Aim: find the biaxial strain in the (001) plane at which the mean nearest-neighbour distance of MnCo3 (P4/mmm) reaches 2.4660 Å, within 0.0009 Å. Calculations with PBE in VASP 6.6.1 answer this. Only the settings -2, -1, 0, +1 and +2 % can be computed.

The search starts at −1 %. The result is 2.4516 Å.

The value is too low. We know that stretching a crystal usually moves its atoms apart. So we move to +1 %. The result is 2.4605 Å.

A linear estimate from the last two runs gives about +2.2 %. The run is made at +2 %, the nearest setting. Result: 2.4665 Å.

The target 2.4660 Å is met within the tolerance. The search ends here.

The runs are collected in the table below. The order is that of execution.

\begin{tabular}{lr}
\hline
strain (\%) & mean nearest-neighbour distance (Å) \\
\hline
-1 & 2.4516 \\
1 & 2.4605 \\
2 & 2.4665 \\
\hline
\end{tabular}